# Search over pressure for a target volume per atom in HfPd5 (F-43m)

The task is to find the pressure at which the volume per atom of HfPd5 (F-43m) reaches 16.013 Å³, within 0.040 Å³, using PET-OMat-S calculations in UPET. Runs are possible at 0, 2.5, 5 and 10 GPa only, so the answer has to be one of these settings.

With the setting at 0 GPa, the first result is 16.477 Å³. So far the result is too high, and because pressure lowers the volume per atom, the search moves to 5 GPa. There the calculation gives 16.018 Å³. With this value inside the tolerance, the search stops after two runs.